## W3MoTe6S2 (Pm): adjusting strain along [100] under uniaxial stress to obtain a required mean nearest-neighbour distance

This brief records a search for the strain along [100] under uniaxial stress that brings the mean nearest-neighbour distance of W3MoTe6S2 (Pm) to 2.5979 Å, to within 0.0005 Å, using rev-vdW-DF2 as implemented in VASP. Calculations are available only at the following settings: -3.6, -2.4, -1.2 and 0 %.

The first run, at -3.6 %, gives 2.5903 Å.

At this stage the result is too low. It is known that stretching a crystal usually moves its atoms apart. The search therefore moves to -1.2 %, where the value is 2.5979 Å. This meets the target within the tolerance. The search concludes after two runs.